## Which of the crystals that contain palladium has the wanted formation energy

Here the question is which of 13 crystals that contain palladium gives a formation energy of -0.325 eV/atom. A deviation of 0.030 eV/atom is allowed. The formation energy is calculated candidate by candidate, using PET-OMat-S in UPET. The volume per atom of every candidate is known from earlier calculations. Here they are.

```
candidate,structure,volume per atom (Å³)
Ni3Pd3C2,C2,11.6
Co3Pd,P-6m2,12.1
FePd,CsCl type,14.1
NiPdSn2,Pmn2_1,18.5
Cu3Pd3Sn2,R3m,15.6
CaZn4Pd,Cmmm,17.8
SrPd2As2,P4/mmm,20.5
Ni3Pd,Pmmm,12.0
MnAlPd2,I4/mmm,14.7
ZrPd5,F-43m,16.6
In2Co3Pd3Sn2,Pmm2,17.7
Pd3PtGe4,Cmc2_1,16.7
FeCo6Pd,Pmm2,11.4
```

Among crystals that contain palladium, a larger volume per atom mostly goes with a lower formation energy. Earlier results show this. We use it to pick the next candidate.

In2Co3Pd3Sn2 is calculated first. The result is -0.105 eV/atom.

This lies above the target. A larger volume per atom should help. SrPd2As2 is taken next, with a volume per atom of 20.5 Å³. The result is -0.742 eV/atom.

The last two results define a straight line. That line meets the target at a volume per atom near 18.7 Å³. So NiPdSn2 is next, at 18.5 Å³. It yields -0.334 eV/atom.

The value lies within the tolerance. The crystal we wanted has been found.